# Reaching a wanted mean nearest-neighbour distance in ZrSnTe2Se2 (single layer) by adjusting the biaxial strain in its plane

The question for ZrSnTe2Se2 (single layer) is this: at which biaxial strain in its plane does its mean nearest-neighbour distance come to 2.7901 Å, within 0.0006 Å? Calculations with PBE in CP2K will tell us. We should keep in mind that runs are possible only at -3, -1.5, 0, +1.5 and +3 %.

Our first run is made at 0 % and returns 2.7788 Å. To correct a value that is too low, we use the fact that stretching a crystal usually moves its atoms apart. It points to +3 % as the next setting, for which we find 2.7897 Å. That falls within the tolerance, so no further runs are needed, and the search is complete after two runs.